The target is a band gap of 6.3 eV, within 0.1 eV, among 11 crystals of space group C2/c. Calculations with PBE0@PBE in GPAW were done for one candidate at a time. Prior to the calculations reported here, each structure was relaxed with PBEsol.

The mean atomic mass was already available for all the candidates and is listed below.

```
candidate  mean atomic mass (u)
Hg2P3Cl                   88.26
LaNbO4                    49.30
PdSeO4                    41.56
Ba2CdO3                   72.51
LuTaO4                    69.99
TaBiO4                    75.65
LiMgBO3                   15.01
Ga2O3                     37.49
YTaO4                     55.64
YNbO4                     40.97
SiO2                      20.03
```

The choice of candidates was guided by earlier results for crystals of space group C2/c, in which a higher mean atomic mass is mostly accompanied by a smaller band gap. For the first candidate, Ba2CdO3, the band gap is 4.3 eV. As this is too low, a crystal with a lower mean atomic mass was needed, and PdSeO4, at 41.56 u, gives 3.9 eV. Contrary to the rule of thumb, PdSeO4 is further from the target, so other factors besides the mean atomic mass must play a part. The search continues. Since the result is too low, I moved to LiMgBO3, whose mean atomic mass is lower at 15.01 u, and this gives 7.3 eV. Based on a straight line through the last two results, the mean atomic mass needed is about 22.82 u. The closest remaining candidate is SiO2 (20.03 u), giving 8.3 eV. SiO2 gives a result further from the target, which goes against the rule of thumb and shows that the mean atomic mass is not all that counts. The search continues below. Since the result is too high, I moved to YNbO4, whose mean atomic mass is higher at 40.97 u, and this gives 6.3 eV. This lies close enough to the target of 6.3 eV, so the search ended with this crystal after five runs.